**Finding the pressure that gives MoN (NiAs type) a chosen volume per atom**

At which pressure does the volume per atom of MoN (NiAs type) reach 9.769 Å³, within 0.010 Å³? Calculations with r2SCAN+rVV10 in the unnamed code answer this. Calculations are available only at 0, 2.5, 5, 7.5 and 10 GPa.

At 0 GPa, the first run gives 9.902 Å³. So far the result is too high, and pressure lowers the volume per atom. The search therefore continues with 2.5 GPa, giving 9.838 Å³. A linear estimate from the last two runs puts the target near 5.2 GPa. The closest available setting is 5 GPa, which gives 9.775 Å³. The result is within the tolerance, and no further run is needed.